The question was which of 15 crystals that contain cadmium had a formation energy of -0.201 eV/atom, within 0.050 eV/atom. We calculated the formation energy one candidate at a time, with PBE in VASP 6.6.1.

Here is the mean nearest-neighbour distance for each candidate, as known from earlier calculations.

```
candidate           mean nearest-neighbour distance (Å)
Rb2Cd8As3P3 (P2/m)                                2.766
Cd4TeSe2S (Pmm2)                                  2.653
ZnAlGa3CdO8 (Cm)                                  1.927
ZnCdSnPb2Se5 (Cm)                                 2.765
BaCd3S4 (Pm-3m)                                   2.914
ZnIn4CdO8 (F-43m)                                 2.158
PrMg2Cd (Heusler)                                 3.175
NbCdSb2 (P3m1)                                    2.783
Mg6Cd2CN (P4/mmm)                                 2.377
Zn3CdSe4 (R3m)                                    2.504
Zn3CdTe2O2 (P-4m2)                                2.334
Cd2SnTe3 (I4/mmm)                                 3.073
Cd3Te2S (I-4m2)                                   2.735
CdPbSe2 (R3m)                                     2.762
MgZn2CdSe4 (Pm)                                   2.519
```

Earlier work on crystals that contain cadmium had shown that a larger mean nearest-neighbour distance mostly meant a higher formation energy, so we chose accordingly.

1. We picked ZnCdSnPb2Se5 to start with, and it came out at -0.471 eV/atom.
2. The value was too low. Next came BaCd3S4, a crystal with a larger mean nearest-neighbour distance (2.914 Å), and it gave -0.704 eV/atom.
3. BaCd3S4 broke the rule of thumb and moved away from the target, so more than mean nearest-neighbour distance was at play. The search went on. To bring the value up, the next pick had a larger mean nearest-neighbour distance. It was PrMg2Cd, whose mean nearest-neighbour distance was 3.175 Å, and the result was -0.161 eV/atom.

That matched the target of -0.201 eV/atom, and the search ended after three runs.